**Strain along [100] under uniaxial stress as a control parameter for the uniaxial stress of MnFeCo2Ni4 (Pmm2)**

At which strain along [100] under uniaxial stress does the uniaxial stress of MnFeCo2Ni4 (Pmm2) reach 2.92 GPa, within 0.30 GPa? This section answers the question with MEAM calculations in LAMMPS. Calculations are available only at -2, -1, +1 and +2 %.

The initial run is made at +1 % and gives 1.42 GPa.

So far the value is too low. It is known that more stretching needs more tensile stress. The next run accordingly used +2 % and obtained 2.87 GPa. This meets the target 2.92 GPa within the tolerance, and no further run is needed.